Which share of Ni replaced by Co gives GdNi5 (P6/mmm) the net spin moment per atom we want?

For GdNi5 (P6/mmm), the aim is a net spin moment per atom of 1.62 μB, within 0.05 μB. The question is what share of Ni replaced by Co gets there, and PBEsol calculations in the unnamed plane-wave code answer it. The calculations can only be run at a fixed set of settings: 0, 20, 60, 80 and 100 %.

To begin with, a calculation at 80 % yields 2.14 μB.

That is too high, and one run does not show which way to go, so a second run is made at 20 %. It gives 1.61 μB.

With that, the target of 1.62 μB is met within the tolerance after two runs.

Interpolated between the calculated points, the setting for exactly 1.62 μB comes to about 21.1 %.